## Finding the pressure at which Si7Ge2Sn7 (P3m1) reaches a target lattice parameter c

In this protocol the pressure is varied until the lattice parameter c of Si7Ge2Sn7 (P3m1), calculated with r2SCAN in VASP, matches 27.3913 Å within 0.0200 Å. Within the present set of calculations, the setting can take only the values 0, 1, 2, 3 and 4 GPa, and values in between are not accessible.

The first run, at 0 GPa, gives 27.8445 Å.
As the current result is too high and pressure usually shortens the lattice parameters, the search continues on the side this indicates, with 2 GPa. That run gives 27.5941 Å.
A linear estimate based on the two latest runs puts the target near 3.6 GPa. Running at 4 GPa, the nearest available setting, we obtain 27.3805 Å.
Since this falls inside the tolerance, the search ends, after three runs in total.